# Target volume per atom of Ga3As2P (Cm) and the strain along [010] under uniaxial stress that yields it

Calculations with MACE-MPA-0 in MACE 0.3.16 determine at which strain along [010] under uniaxial stress the volume per atom of Ga3As2P (Cm) comes to 22.560 Å³ within 0.020 Å³. The available settings are limited to -2, -1, 0, +1 and +2 %.

A first run at 0 % gives a value of 22.656 Å³.

So far the result is too high. From physics, stretching a crystal usually gives it more volume. This points to −2 %, and the run gives 22.439 Å³.

The last two runs define a straight line that meets the target at about −0.9 %. We therefore calculate at −1 %, the nearest option, which gives 22.547 Å³.

This value is within the tolerance, which ends the search.